Using HSE06@PBE in GPAW, we look for the biaxial strain in its plane at which the electron affinity of Sn3Se2S4 (single layer) equals 5.02 eV to within 0.01 eV. All structures used here were first relaxed with r2SCAN. Keep in mind that calculations can be run only at 0, +0.75, +1.5 and +3 %, so the answer has to be one of these settings.

At 0 %, the first calculation gives 4.98 eV. Because the first run already sat at the end of the range and came out too low, every remaining setting lies on one side of it. We therefore continued with +1.5 % and obtained 5.05 eV. Drawing a straight line through the last two results, we expect the target at about +0.86 %. The nearest setting we can use is +0.75 %, and it gives 5.02 eV. Since this is within the tolerance, we stop here.